# A screen of crystals of space group C2 for a desired effective hole mass

The aim is to identify, among 9 crystals of space group C2, one with an effective hole mass of 0.19 mₑ within 0.03 mₑ, and to this end the candidates are calculated one at a time with PBEsol in GPAW.

For each of the candidates, the band gap is known from previous calculations, as summarised in the table that follows.

| candidate | band gap (eV) |
|---|---|
| Pb2P2S7 | 1.572 |
| Mg2Ge2SbAs2P | 0.666 |
| CdAg2SiSe2S2 | 0.613 |
| ZnAlInTe2S2 | 0.922 |
| CdPb2Te3 | 0.602 |
| ZnBeGe2As2P2 | 0.715 |
| Si3Ge5Sn2 | 0.424 |
| Zn2BeHgTe4 | 0.974 |
| LiZnPTe2Se2 | 0.835 |

Earlier results for crystals of space group C2 show that those with a larger band gap mostly have a larger effective hole mass, and this trend guides the choice of candidates.

Starting with Pb2P2S7, the calculation gives an effective hole mass of 1.10 mₑ.

Since this is too high, a crystal with a smaller band gap is taken next: ZnBeGe2As2P2, with a band gap of 0.715 eV, which gives 0.18 mₑ.

It follows that this is the crystal being looked for, found after two runs.